Finding the pressure at which MgZnO2 (R3m) reaches a chosen minimum direct gap

The aim here is to find the pressure at which the minimum direct gap of MgZnO2 (R3m) reaches 1.990 eV, within 0.006 eV. This is done with calculations using r2SCAN in VASP 6.6.1. The crystal structures used here had been relaxed beforehand with a different method, PBEsol. Only a fixed set of settings is available for the runs, namely 0, 2, 4, 6 and 8 GPa.

The first run, at 0 GPa, gives 1.976 eV. Since the first result was too low and it came from the setting at the very end of the range, the search had to move in the only direction left. This led to 4 GPa, which gave 2.035 eV. Since the target falls between the values at 0 GPa and 4 GPa, a run is made at 2 GPa, which lies in between. This gives 2.006 eV. In the end, no setting meets the tolerance. The target of 1.990 eV is bracketed by the neighbouring settings 0 GPa and 2 GPa, of which 0 GPa is closer, giving 1.976 eV. If the result changes linearly between them, the target would be reached at about 0.9 GPa.